Among 12 point defects in crystals that contain titanium, one with a change in volume per atom of 4.31 % is sought. The tolerance is 0.20 %. Calculations use HSE12s in the unnamed plane-wave code and cover one candidate per run. The distance to the site's neighbours of each candidate is known from earlier calculations. The values are listed below.

```
candidate   crystal structure                      defect  mean distance to neighbours (Å)
Ti2Pd                  I4/mmm  Hf-doped, cell of 27 atoms                           2.9754
Ti2GaC               P6_3/mmc  Si-doped, cell of 32 atoms                           2.9111
Ti3In                P6_3/mmc  Ga-doped, cell of 24 atoms                           2.8680
TiAg                   P4/nmm  Ta-doped, cell of 32 atoms                           2.8896
Ti2InN               P6_3/mmc  Sn-doped, cell of 32 atoms                           2.9927
TiS                   WC type  Sn-doped, cell of 36 atoms                           2.6225
Ti4Co7Ge6               Im-3m                    8.33% Sb                           2.4853
Ti4O5                    I4/m                    6.25% Cd                           2.1999
TiIr3              Cu3Au type  Ta-doped, cell of 32 atoms                           2.7188
Ba3TiTa2O9              P-3m1   N-doped, cell of 45 atoms                           1.9688
TiAlCu2               Heusler  Hf-doped, cell of 32 atoms                           2.6809
TiN                 rock salt  Ba-doped, cell of 54 atoms                           2.3904
```

Earlier results cover point defects in crystals that contain titanium. Within this group, the change in volume per atom is mostly smaller when the distance to the site's neighbours is larger. This trend guides the next choice.

Sn-doped TiS is calculated first. It gives 2.52 %.

Since the value is too low, Ba-doped TiN follows. Its distance to the site's neighbours of 2.3904 Å is smaller. The calculation gives 4.21 %.

This crystal is the one sought. The search ends after two runs.